Finding the biaxial strain in the (001) plane that gives SrCaTi2O6 (I-42m) a set minimum direct gap

At which biaxial strain in the (001) plane does the minimum direct gap of SrCaTi2O6 (I-42m) come to 2.408 eV? We accept results within 0.008 eV. The calculations use PBEsol in the unnamed code. The runs are limited to -3.6, -2.4, -1.2 and 0 %.

At -1.2 %, the first run gives 2.318 eV. This is below the target. We cannot yet tell which way to move. A second run at -2.4 % gives 2.370 eV. From the last two runs, a straight line puts the target near -3.3 %. We use -3.6 %, which is nearest. This gives 2.412 eV. This is within the tolerance of the target, so the search ends.